For ZnCdSe2 (P3m1), the biaxial strain in the (0001) plane is sought at which the band gap comes to 1.429 eV (within 0.009 eV). Calculations with HSE06 in PySCF 2.15.1 were used for this. The structures used were not relaxed with the present method but had been relaxed earlier with PBEsol. It should be kept in mind that calculations are possible at -3.6, -2.4, -1.2 and 0 % and at no other settings.

At 0 %, a value of 1.479 eV is obtained. The first run was made at an extreme of the available settings, and its result was too high. Only settings on one side therefore remain, so −1.2 % was tried next. This gave 1.454 eV.

A linear estimate from the last two runs puts the target at about −2.4 %. The closest setting available, −2.4 %, was used and gives 1.410 eV. The search ends without a match. The settings −2.4 % and −1.2 % are neighbours and bracket the target of 1.429 eV, yet both results lie outside the tolerance. −2.4 % comes closest, giving 1.410 eV, and linear interpolation places the target at about −1.9 %.